Among 14 crystals of four elements, one with a Debye temperature of 718.0 K, within 20.0 K, is sought. Candidates are calculated one at a time with SevenNet-l3i5+D3(BJ) in SevenNet 0.13.0.

The candidates and their known mean atomic mass are as follows:

```
candidate,structure,mean atomic mass (u)
ScAl2GaO6,P-3m1,26.5
SrHf2PbO6,Fm-3m,74.8
Ca8Bi3AsO2,Amm2,75.3
B5SbAs2P2,Imm2,38.8
Cs2CdS2O6,R-3m,48.9
AlGaIn2O6,Cm,42.2
YSc5In2N8,R3m,41.0
InCu2BSe4,I-4,71.1
ScGaIn2O6,P-6m2,44.0
Zn2AlAgO4,I-42m,41.2
HfZn2SnO6,Cm,52.4
Hf2SiSnO8,Pc,52.6
BaCaSn2O6,P4/mmm,51.1
MgHfTiO5,C2/m,41.3
```

Among crystals of four elements, a higher mean atomic mass mostly goes with lower values of Debye temperature, according to earlier results. The search uses this.

The search starts with Cs2CdS2O6: 240.6 K. Too low. Moving to a lower mean atomic mass, the next candidate is ScAl2GaO6 (26.5 u), which yields 723.4 K. This crystal is the one looked for, found after two runs.